## A search among crystals of three elements for a chosen band gap

My question here is which of 12 crystals of three elements reaches a band gap of 1.67 eV, with a tolerance of 0.08 eV. I answered it by calculating candidates one after another with PBE0 in the unnamed code. I did not relax the structures with the method used for the properties but beforehand, with PBE+D3(BJ).

For each candidate the mean atomic mass is already known. It is listed in the following table.

```
candidate,mean atomic mass (u)
ZnHgI4 (P-4m2),129
AgSbCl4 (C2/m),62
In2SeS (R3m),85
CrMoO6 (Pm),30
V2Mo2O11 (R-3m),31
SiSnS4 (P-4m2),46
WMoSe4 (P-3m1),99
TiSiS4 (P-4m2),34
W2SeS3 (Cm),90
WMo3Se8 (P-6m2),92
W2Te3Se (P3m1),138
In4Se3S (R3m),91
```

Among crystals of three elements, a higher mean atomic mass has mostly gone together with a smaller band gap in earlier results, and I let this guide my choice. The search starts with AgSbCl4. Its band gap is 3.59 eV. Since the value exceeds the target, the next candidate should have a higher mean atomic mass. I chose W2Te3Se (138 u) and obtained 1.65 eV. This crystal is the one sought, and two runs were enough to find it.